### Selection by defect formation energy from silicon vacancies in crystals that contain germanium

The task in this entry is to find, among 12 silicon vacancies in crystals that contain germanium, one whose defect formation energy is 2.77 eV within 0.20 eV. Each candidate is calculated separately with PBEsol in GPAW. For each candidate, the table gives its outward shift of the neighbours from earlier calculations.

```json
[
  {"candidate": "SiGe", "crystal structure": "zinc blende", "defect": "Si vacancy, cell of 31 atoms", "mean outward shift of neighbours (Å)": -0.2},
  {"candidate": "Si5Ge6Sn", "crystal structure": "Pmm2", "defect": "Si vacancy (site 3 of 3), cell of 23 atoms", "mean outward shift of neighbours (Å)": -0.2},
  {"candidate": "Si4Ge3C", "crystal structure": "R3m", "defect": "Si vacancy (site 2 of 4), cell of 31 atoms", "mean outward shift of neighbours (Å)": 0.2},
  {"candidate": "Si8Ge3Sn", "crystal structure": "P3m1", "defect": "Si vacancy (site 3 of 8), cell of 35 atoms", "mean outward shift of neighbours (Å)": -0.5},
  {"candidate": "Si7Ge", "crystal structure": "R3", "defect": "Si vacancy (site 3 of 3), cell of 31 atoms", "mean outward shift of neighbours (Å)": -0.4},
  {"candidate": "Si14GePb", "crystal structure": "P-42m", "defect": "Si vacancy (site 3 of 5), cell of 31 atoms", "mean outward shift of neighbours (Å)": -0.3},
  {"candidate": "Si6GeSn2C7", "crystal structure": "P3m1", "defect": "Si vacancy (site 1 of 6), cell of 47 atoms", "mean outward shift of neighbours (Å)": 0.3},
  {"candidate": "Si5GeN8", "crystal structure": "R-3m", "defect": "Si vacancy (4-fold site), cell of 27 atoms", "mean outward shift of neighbours (Å)": 0.2},
  {"candidate": "Si3Ge2C5", "crystal structure": "R3m", "defect": "Si vacancy (site 1 of 3), cell of 39 atoms", "mean outward shift of neighbours (Å)": 0.2},
  {"candidate": "Si5Ge3Sn2", "crystal structure": "Cm", "defect": "Si vacancy (site 1 of 5), cell of 29 atoms", "mean outward shift of neighbours (Å)": -0.4},
  {"candidate": "Si6Ge5C", "crystal structure": "Cm", "defect": "Si vacancy (site 3 of 4), cell of 35 atoms", "mean outward shift of neighbours (Å)": -0.4},
  {"candidate": "Si4Ge4SnC", "crystal structure": "Cm", "defect": "Si vacancy (site 4 of 4), cell of 29 atoms", "mean outward shift of neighbours (Å)": -0.5}
]
```

For silicon vacancies in crystals that contain germanium, earlier results show that a higher defect formation energy mostly comes with a larger outward shift of the neighbours. This guides my choice among the candidates.

I start with the Si vacancy in Si5GeN8 and obtain 10.20 eV. To bring the value down I take the Si vacancy in Si8Ge3Sn, whose outward shift of the neighbours of -0.5 Å is smaller. It yields 1.25 eV. The result stays under the target, so the next candidate should have a larger outward shift of the neighbours. For the Si vacancy in Si14GePb, with -0.3 Å, I get 2.66 eV. With this result the crystal matches the target, and I stop.